## The mean nearest-neighbour distance across crystals that contain indium: finding a match to a target

We have 15 crystals that contain indium and want one with a mean nearest-neighbour distance of 2.85 Å, give or take 0.03 Å. The mean nearest-neighbour distance is obtained from vdW-DF-C09 calculations in SIESTA, for one candidate after another. We already have the mean atomic mass for all candidates. These values are listed here.

```
candidate,structure,mean atomic mass (u)
Ga2InSbAs2,P3m1,87.6
InCu2Ag,F-43m,87.4
In2Se3,R-3m,93.3
Nb6InCd,Pm-3,98.1
NbInSi2O8,I-4m2,32.7
InSbTe3,R3m,123.9
In2Cu3Ag,Amm2,88.0
In2CuAg4Au,Pmm2,115.2
In2SbP,P3m1,95.6
InCu2,P6_3/mmc,80.6
AlGaIn2Se6,P-6m2,80.0
GaInN2,P3m1,53.1
In2MoO6,P-31m,46.8
YSc2In2N5,I4mm,47.8
GaInSe2,R-3m,85.6
```

For crystals that contain indium, previous results suggest that the mean nearest-neighbour distance is mostly larger where the mean atomic mass is higher. The choice is guided by this.

1. The first candidate is YSc2In2N5, with a mean nearest-neighbour distance of 2.27 Å.
2. Since this falls short, we choose a candidate with a higher mean atomic mass, namely In2Cu3Ag (88.0 u). Its result is 2.66 Å.
3. A linear estimate based on the last two results suggests a mean atomic mass of about 107.6 u. We therefore calculate In2CuAg4Au, whose mean atomic mass of 115.2 u is the nearest remaining, and find 2.86 Å.

So this crystal is the answer, matching 2.85 Å closely enough.